Finding the crystal among lead-doped crystals that contain antimony with the wanted change in volume per atom

This search goes through 15 lead-doped crystals that contain antimony looking for a change in volume per atom of 1.212 %, within 0.100 %. We run LDA in CP2K 2026.2 on one candidate at a time. We already have the distance to the site's neighbours for all candidates from earlier work, as follows.

| candidate | crystal structure | defect | mean distance to neighbours (Å) |
|---|---|---|---|
| Ge2BiSb3Te8 | P1 | Pb-doped, cell of 28 atoms | 3.1364 |
| GaInSbP | P3m1 | Pb-doped, cell of 36 atoms | 2.7176 |
| SbTe2 | CdI2 type | Pb-doped, cell of 27 atoms | 3.1143 |
| Al3BiSbAs | P3m1 | Pb-doped, cell of 24 atoms | 2.8112 |
| Bi2Sb2Te5Se | P-1 | Pb-doped, cell of 30 atoms | 3.0954 |
| Ga2InBi2Sb | P3m1 | Pb-doped, cell of 24 atoms | 2.9344 |
| GaInSbAs | R3m | Pb-doped, cell of 28 atoms | 2.7586 |
| Mo3Sb7 | Im-3m | Pb-doped, cell of 40 atoms | 2.9795 |
| Ge2BiSbTe5 | Cm | Pb-doped, cell of 36 atoms | 3.1177 |
| GaInSb2 | P3m1 | Pb-doped, cell of 36 atoms | 2.8545 |
| Ge2Sb2Te5 | P-3m1 | Pb-doped, cell of 36 atoms | 3.1190 |
| SnBiSbTe4 | R3m | Pb-doped, cell of 28 atoms | 3.1533 |
| GeSb2Te4 | R3m | Pb-doped, cell of 28 atoms | 3.1199 |
| GeSb2Te2S2 | R3m | Pb-doped, cell of 28 atoms | 2.9747 |
| InAlSb2 | R3m | Pb-doped, −1% biaxial strain in the (0001) plane, cell of 28 atoms | 2.8632 |

We lean on earlier results for lead-doped crystals that contain antimony, in which a larger distance to the site's neighbours mostly goes together with a smaller change in volume per atom.

The search opens with Pb-doped Ge2Sb2Te5. Its change in volume per atom is −0.317 %.

The value is too low, so we went for Pb-doped InAlSb2, which has a smaller distance to the site's neighbours of 2.8632 Å. It gives 1.200 %.

So this is the crystal we were looking for, and the search ends after two runs.